The question is which strain along [110] under uniaxial stress brings the transverse strain of NiCu2Ag (I-4m2) to 0.66 % within 0.08 %. I calculate this with PBEsol in VASP 6.6.1. The available settings are -2.4, -1.2, +1.2 and +2.4 %, and I have no runs between them.

The run at -1.2 % comes first and gives 0.41 %.

The last result was too low. Since a crystal that is stretched in one direction usually shrinks across it, the target lies toward -2.4 %, and that run gave 0.83 %.

None of the available settings gives a result within the tolerance. The target of 0.66 % sits between the values for -2.4 % and -1.2 %, which are neighbours. Of the two, -2.4 % is closer, at 0.83 %. Drawing a straight line between them, I estimate the target at about -1.9 %.